# Search over biaxial strain in its plane for a chosen mean nearest-neighbour distance in NbWS4 (single layer)

Aim: find the biaxial strain in its plane at which NbWS4 (single layer) has a mean nearest-neighbour distance of 2.433 Å, within 0.001 Å. Calculations with r2SCAN in GPAW 26.7.0. The calculations can be done at 0, +0.8, +1.6 and +2.4 % and at no other settings.

At 0 % the first run gives 2.422 Å.

So far the value is too low. The next run uses +0.8 %, chosen because stretching a crystal usually moves its atoms apart. It gives 2.427 Å.

A straight line through the last two runs reaches the target at about +1.76 %. Nearest available setting +1.6 %: 2.433 Å.

That meets the target 2.433 Å within tolerance. Search stopped after three runs.